**Finding a crystal with a chosen entropy at 298 K among crystals of four elements**

Using UPET 0.3.1 with PET-OMAD-S, we calculate the entropy at 298 K of one candidate at a time until one of the 16 crystals of four elements comes within 0.90 J/(K·mol of atoms) of 39.79 J/(K·mol of atoms). The table below lists the mean nearest-neighbour distance of each candidate, taken from earlier calculations.

```
candidate   structure  mean nearest-neighbour distance (Å)
Ti2TaC2N        P-3m1                               2.1437
Al2InAs2N       I-4m2                               2.2552
Al2GaAsP2       I-4m2                               2.3839
LaYRu4Si4        Cmmm                               2.5290
Al2CuAgS4         I-4                               2.2954
AlInHgSe4         I-4                               2.4718
Lu2VAsO8        I-4m2                               1.8074
Al3NiRhRu        P4mm                               2.5265
Cu2HgSiSe4      I-42m                               2.3753
CsRb3Pd2C4         Cm                               2.1660
MgZn2TeSe2       P3m1                               2.4852
YScSi2O7           C2                               1.7304
TiTaCN         P4/mmm                               2.1582
Nb2FeRuSb2      P-4m2                               2.5821
HfNiRuSi2       I-4m2                               2.4252
AlIn2Sb2As      I-4m2                               2.6647
```

For crystals of four elements, earlier results give a useful rule: the mean nearest-neighbour distance and the entropy at 298 K mostly rise together, so a larger mean nearest-neighbour distance points to a higher entropy at 298 K. We let this guide the search.

Our first calculation is for Al3NiRhRu, with a result of 24.80 J/(K·mol of atoms).

We fell short, so next comes AlIn2Sb2As, whose mean nearest-neighbour distance of 2.6647 Å is larger. Its result is 38.91 J/(K·mol of atoms).

This crystal meets the target of 39.79 J/(K·mol of atoms) within the tolerance, so it is the one we were looking for. The search took two runs.